### Screening sheets that contain sulfur by ionisation energy

This page tracks a search among 10 sheets that contain sulfur. The goal is an ionisation energy of 6.342 eV, give or take 0.060 eV. Candidates are calculated one by one with PBE in PySCF. The crystal structures were relaxed beforehand with PBE+D3(BJ). We already have band gaps for all candidates from earlier calculations. They are listed below.

| candidate | form | band gap (eV) |
|---|---|---|
| Hf3SeS5 | single layer | 1.20 |
| SnS2 | 2 layers | 1.43 |
| WS2 | 4 layers | 1.08 |
| Au2WS4 | 3 layers | 0.82 |
| In2SeS | 4 layers | 0.84 |
| HfS2 | 2 layers | 1.27 |
| MoS2 | 2 layers | 1.20 |
| WMoS4 | single layer | 1.81 |
| WSeS | 4 layers | 0.86 |
| PtS2 | 3 layers | 0.58 |

Among sheets that contain sulfur, a larger band gap mostly goes with a higher ionisation energy. This comes from earlier results. It helps us pick the next candidate.

First up is In2SeS, with an ionisation energy of 5.623 eV.

The result is below the target. The next candidate should have a larger band gap. We take Hf3SeS5, whose band gap is 1.20 eV, and get 6.368 eV.

The result is close enough to the target. So this crystal is the one we wanted.